The question here is which strain along [1-100] under uniaxial stress sets the uniaxial stress of Co3Si (P6_3/mmc) to 8.70 GPa, within 1.00 GPa, and we answer it with r2SCAN calculations in the unnamed code. Only the settings -3, -1.5, +1.5 and +3 % are open to calculation.

We start at +3 % and obtain 10.76 GPa. The value so far is too high. Since more stretching needs more tensile stress, the next run moves to +1.5 %, which gives 5.67 GPa. Neither +1.5 % nor +3 % gives a result within the tolerance, although the target of 8.70 GPa lies between them and no setting exists in between. The nearest result belongs to +3 %, with 10.76 GPa, and a straight line through both results meets the target at approximately +2.4 %.